Among 12 crystals of 5 elements, we want one with a Young's modulus of 39 GPa, accepting a deviation of up to 6 GPa. The candidates are run one by one with r2SCAN+D3(BJ) in the unnamed plane-wave code. Earlier calculations already give the mean nearest-neighbour distance for every candidate. These values are collected here.

| candidate | mean nearest-neighbour distance (Å) |
|---|---|
| Zn2Hg2TeSe2S (R3m) | 2.49 |
| Sc3ZnGaCdO8 (R3m) | 2.03 |
| HgH4C3Br2N (P-1) | 1.52 |
| CuH12C4Br2N20 (P4nc) | 1.24 |
| Zn3Hg3Te2Se3S (P31m) | 2.49 |
| TiSn2TeSeS4 (Cm) | 2.55 |
| Zn3Hg3TeSe3S2 (P31m) | 2.47 |
| HgH4C3NF2 (P-1) | 1.43 |
| CuH12C4N20F2 (P4nc) | 1.21 |
| Au2C2SN2O (Pm) | 1.45 |
| ZrHfTiGeO8 (P2) | 1.92 |
| ZrHf2TeSeS4 (Cm) | 2.59 |

Among crystals of 5 elements, a larger mean nearest-neighbour distance has mostly gone together with a higher Young's modulus in earlier results. That trend helps decide which candidate to try next. Our first calculation was for Zn2Hg2TeSe2S. Its Young's modulus is 51 GPa. Too high. We therefore moved to a smaller mean nearest-neighbour distance and took Zn3Hg3TeSe3S2, with 2.47 Å. It yields 54 GPa. The result for Zn3Hg3TeSe3S2 moved away from the target, against the rule of thumb, so the mean nearest-neighbour distance is not all that counts. Since the value is too high, we picked Sc3ZnGaCdO8, which has a smaller mean nearest-neighbour distance of 2.03 Å. The result is 169 GPa. Here the rule of thumb fails. Sc3ZnGaCdO8 moves away from the target, so more than the mean nearest-neighbour distance matters. Since the value is too high, we picked CuH12C4N20F2, which has a smaller mean nearest-neighbour distance of 1.21 Å. The result is 43 GPa. This is within the tolerance, so this crystal is the one sought.